The question here is which pressure gives K2Te (antifluorite) a lattice parameter a of 7.7003 Å, within 0.0200 Å. We calculate the lattice parameter a with r2SCAN, using VASP. The calculations are possible at 0, 1, 2, 3 and 4 GPa and at no other setting.

We start at 0 GPa and obtain 8.1866 Å. The current value is too high, and pressure usually shortens the lattice parameters. The next setting is therefore 2 GPa. It returns 7.8929 Å. A linear estimate from the last two points puts the target at about 3.3 GPa. The closest setting available is 3 GPa, and it yields 7.7867 Å. A straight line through the last two runs reaches the target at about 3.8 GPa. The nearest available setting is 4 GPa, which gives 7.6962 Å. The result falls within the tolerance, so no further run is needed.